The biaxial strain in the (0001) plane at which BaCaSb4O12 (P-31m) reaches the wanted minimum direct gap

In this part we want to find the biaxial strain in the (0001) plane at which the minimum direct gap of BaCaSb4O12 (P-31m) reaches 2.87 eV, within 0.03 eV. To answer this we ran calculations with PBEsol in VASP 6.6.1. The runs were limited to -1.6, -0.8, 0, +0.8 and +1.6 %, so no other settings were available to us.

We started at 0 % and got 3.00 eV. The value is above the target, but from a single run we do not know in which direction to move. A second run at +1.6 % gives 2.70 eV. A straight line through the last two runs reaches the target at about +0.69 %. The nearest setting we can use is +0.8 %, and it gives 2.85 eV. This meets the target of 2.87 eV within the tolerance, which ends the search.